# Finding a target maximum atomic spin moment among crystals of three elements

The task is to find, among 12 crystals of three elements, one with a maximum atomic spin moment of 7.06 μB, to within 0.20 μB. Each candidate is calculated separately with PBE+U in VASP. For each candidate, the volume per atom is already known from previous calculations:

| candidate | structure | volume per atom (Å³) |
|---|---|---|
| Na5CoO4 | Pmn2_1 | 13.9 |
| Mn2W2O7 | C2/m | 13.9 |
| Mn5Tl3O14 | P31m | 15.3 |
| YMnO3 | P6_3cm | 12.9 |
| Mn3Cu3O8 | R-3m | 10.7 |
| Rb4EuCl6 | R-3c | 35.7 |
| Gd4MgPt | F-43m | 28.9 |
| EuRu4Sb12 | Im-3 | 24.4 |
| Gd3Rh4Ru | Cmcm | 19.2 |
| CdCo2O3 | P2_1/m | 15.3 |
| K2VF7 | Pmmn | 16.5 |
| Eu2Ru5Ge9 | I4/mmm | 17.1 |

Within crystals of three elements, the maximum atomic spin moment has mostly been larger where the volume per atom is larger, according to earlier results. This rule, limited to crystals of three elements, steers the choice of candidates.

First calculated is Mn3Cu3O8, and the result is 3.68 μB.

The value is too low. A larger volume per atom should help, so Gd3Rh4Ru (19.2 Å³) is next. Its result is 6.91 μB.

This is close enough to 7.06 μB, so this crystal is the answer to the search.